The aim was to find which of 14 crystals of space group Pm had a mean nearest-neighbour distance of 2.379 Å, within 0.030 Å. The mean nearest-neighbour distance was calculated with PBEsol in the unnamed code, one candidate at a time.

Each candidate was listed with its mean atomic mass, which was known beforehand.

```
candidate	mean atomic mass (u)
Co3NiCu4	61.2
Al4As3P	45.5
Ba2SrTi3O9	43.3
ZrNbW2Si4	83.0
HfSiSn2O8	47.7
Hf3Ni4Si	99.8
NiPt2RuSi4	82.8
AlAgTe2	97.5
MgCd5Te6	112.7
YCd2BiBr2O4	74.7
Ga7BN8	38.2
Nb3Al3N8	33.7
Ga6SbAs2P3	65.2
HfTi3Si3Ge	59.9
```

Since earlier results for crystals of space group Pm had mostly paired a higher mean atomic mass with a larger mean nearest-neighbour distance, this relation was used to pick the next candidate. Calculation began with MgCd5Te6, whose mean nearest-neighbour distance came out at 2.802 Å. The value lay above the target. NiPt2RuSi4, with a lower mean atomic mass of 82.8 u, was calculated next and gave 2.366 Å. This crystal was the one sought, and no further candidates were examined.